The task is to find the strain along [0001] under uniaxial stress that brings the uniaxial stress of V3W4N7 (P3m1) to 10.92 GPa within 1.00 GPa. To this end, calculations were performed with r2SCAN in the unnamed plane-wave code. It should be noted that results can be obtained only at -1.6, -0.8, +0.8 and +1.6 %.

The initial run was made at −0.8 % and produced −5.88 GPa. The value obtained so far is too low. Since more stretching needs more tensile stress, the next run was made at +0.8 %, which gives 5.80 GPa. On a straight-line estimate through the last two results, the target lies at about +1.50 %. The next run was therefore made at +1.6 %, the nearest possible setting, and gave 11.53 GPa. This value agrees with the target of 10.92 GPa within the tolerance, and the search ends here.

A summary of every run described above follows, listed in the order in which the runs were completed.

```
strain (%)  uniaxial stress (GPa)
−0.8                        −5.88
0.8                          5.80
1.6                         11.53
```